We calculate the band gap of AlInO3 (Cm) with revPBE+D3 in SIESTA at several values of the biaxial strain in the (001) plane until it equals 1.617 eV within 0.010 eV. The calculations can be run at -3, -2, -1 and 0 % and at no other setting.

Start at 0 %, which gives 1.872 eV. Since the first run, at an end setting, already gave a value that is too high, only one side is left. Next: -2 %, giving 1.739 eV.

Drawing a straight line through the last two results gives roughly -3.8 %. The closest setting, -3 %, yields 1.615 eV. The target of 1.617 eV is met within the tolerance, and the search stops here.